A target minimum direct gap for Se (P3_221): search over the biaxial strain in the (11-20) plane

For Se (P3_221), a minimum direct gap of 0.367 eV is wanted, within 0.010 eV. The biaxial strain in the (11-20) plane that gives it is found from PBE+D3(BJ) calculations in VASP 6.6.1. Calculations can be carried out at -2, -1, 0, +1 and +2 %, and at no other settings.

The search is started at 0 %. The result is 0.504 eV. This is too high. From one run, the direction is not known. So a second run is made at +1 %. It gives 0.409 eV. The last step went the right way, but not far enough. So +2 % is tried, further on. It gives 0.367 eV. The result is close enough to 0.367 eV, and the search is complete.